At which pressure does the lattice parameter a of Na3LiZn2S4 (Imm2) reach 3.592 Å, within 0.010 Å? We answer this with PBEsol calculations in VASP 6.6.1. The accessible settings are restricted to 0, 5, 10 and 20 GPa.

The search begins at 0 GPa, with a result of 3.880 Å.

The value obtained so far is too high. It is known that pressure usually shortens the lattice parameters, so the search moves to 5 GPa and obtains 3.774 Å.

A straight line through the last two runs reaches the target at about 13.6 GPa. The nearest available setting, 10 GPa, gives 3.699 Å.

A linear estimate from the last two points places the target near 17.1 GPa. We run the closest setting, 20 GPa, and obtain 3.594 Å.

This value falls inside the tolerance, which concludes the search.